Target: a density of 5.1 g/cm³, within 0.2 g/cm³, among 10 crystals of two elements. Each candidate is calculated in turn using LDA-PW92 in ABACUS.

The candidates are listed below with their mean atomic mass, which is already known.

| candidate | mean atomic mass (u) |
|---|---|
| PbTe (rock salt) | 167.4 |
| ZrS2 (CdI2 type) | 51.8 |
| HgS (zinc blende) | 116.3 |
| GaSb (zinc blende) | 95.7 |
| BN (zinc blende) | 12.4 |
| SiC (zinc blende) | 20.0 |
| GaN (wurtzite) | 41.9 |
| FeO (rock salt) | 35.9 |
| CdS (zinc blende) | 72.2 |
| KCl (rock salt) | 37.3 |

The choice is guided by earlier results for crystals of two elements: where the mean atomic mass is higher, the density is mostly higher too.

First comes PbTe. Its density is 8.6 g/cm³. Too high, so the search moves to a lower mean atomic mass and takes GaSb, with 95.7 u. The result is 5.8 g/cm³. By a linear estimate, the target corresponds to a mean atomic mass of about 77.8 u. Of the remaining candidates, CdS is closest at 72.2 u. Its result is 5.0 g/cm³. This crystal is the one sought, and the search ends.